We searched 11 films that contain indium for a surface energy of 1.676 J/m² within 0.060 J/m², running PET-OMat-S+D3(BJ) in UPET on one candidate at a time. Each candidate's mean nearest-neighbour distance, taken from earlier calculations, is given in the table.

```json
[
  {"candidate": "In2AsP(110)", "crystal structure": "I-42d", "film": "12.9 Å", "mean nearest-neighbour distance (Å)": 2.57},
  {"candidate": "AlGaIn3As5(010)", "crystal structure": "Cm", "film": "4.2 Å", "mean nearest-neighbour distance (Å)": 2.49},
  {"candidate": "ScIn2N3(100)", "crystal structure": "Cmc2_1", "film": "10.7 Å", "mean nearest-neighbour distance (Å)": 2.10},
  {"candidate": "AlGaInN3(11-20)", "crystal structure": "P3m1", "film": "7.6 Å", "mean nearest-neighbour distance (Å)": 2.05},
  {"candidate": "Al3InSb2P2(010)", "crystal structure": "Cm", "film": "4.2 Å", "mean nearest-neighbour distance (Å)": 2.42},
  {"candidate": "In2CuAuO4(010)", "crystal structure": "C2/m", "film": "6.6 Å", "mean nearest-neighbour distance (Å)": 1.99},
  {"candidate": "In2O3(10-11)", "crystal structure": "R-3c", "film": "9.2 Å", "mean nearest-neighbour distance (Å)": 2.08},
  {"candidate": "Sc4InN5(010)", "crystal structure": "Immm", "film": "4.6 Å", "mean nearest-neighbour distance (Å)": 2.18},
  {"candidate": "InSb(110)", "crystal structure": "zinc blende", "film": "4.7 Å", "mean nearest-neighbour distance (Å)": 2.82},
  {"candidate": "CuInS2(110)", "crystal structure": "I-42d", "film": "5.8 Å", "mean nearest-neighbour distance (Å)": 2.29},
  {"candidate": "ScInN2(100)", "crystal structure": "C2/m", "film": "9.7 Å", "mean nearest-neighbour distance (Å)": 2.19}
]
```

For films that contain indium, a larger mean nearest-neighbour distance had mostly come with a lower surface energy in earlier results, so the search followed that trend. We started with Sc4InN5(010), which gave 1.467 J/m². Since the result was too low, we chose ScIn2N3(100), with a smaller mean nearest-neighbour distance of 2.10 Å. It gave 1.674 J/m². That matched the target of 1.676 J/m², so the search stopped after two runs.